This section records a search for the strain along [100] under uniaxial stress that brings the mean nearest-neighbour distance of Au3PdSn4 (P2/m) to 2.798 Å, with a tolerance of 0.002 Å. All runs use PBE in VASP. Calculations are available only at the following settings: -2, -1, 0, +1 and +2 %.

At 0 %, the first run yields 2.822 Å. The next run uses -1 % and gives 2.811 Å. This choice follows from the value so far being too high, since stretching a crystal usually moves its atoms apart. Drawing a straight line through the last two results gives about -2.2 % for the target. The run is made at -2 %, the nearest available setting, and yields 2.798 Å. That is close enough to 2.798 Å, and no further runs are made. In total three runs were needed.